For MgZnGeSnO6 (R3), the effective hole mass should come to 2.156 mₑ, within 0.010 mₑ. Calculations with PBEsol in VASP 6.6.1 determine the pressure needed. Calculations are available only at the following settings: 0, 2, 4 and 6 GPa.

The first run, at 0 GPa, gives 2.341 mₑ. Starting at an extreme setting gave a value above the target. The remaining candidates therefore all lie on one side, and 2 GPa is tried next. The result is 2.215 mₑ. The direction was right, the step too small. A run at 6 GPa, further on, gives 2.071 mₑ. The last two runs, joined by a straight line, point to about 3.6 GPa. The run at 4 GPa, the nearest setting, gives 2.157 mₑ. With this value inside the tolerance, no further runs are needed.

All runs from this section are collected in the following table in the order they were carried out.

```
pressure (GPa)	hole mass (mₑ)
0	2.341
2	2.215
6	2.071
4	2.157
```